The aim was to find the biaxial strain in the (100) plane at which the mean nearest-neighbour distance of Al3B4PN6 (Imm2) came to 1.712 Å, within 0.001 Å. The runs used PBE in VASP 6.6.1. Only a fixed set of settings was available for the simulations: 0, +1, +2 and +3 %.

The first run, at +2 %, gave 1.718 Å.

The value so far was too high. Since stretching a crystal usually moves its atoms apart, the next run used 0 %, which gave 1.712 Å. This result fell within the tolerance, so no further runs were needed. In all, the search took two runs.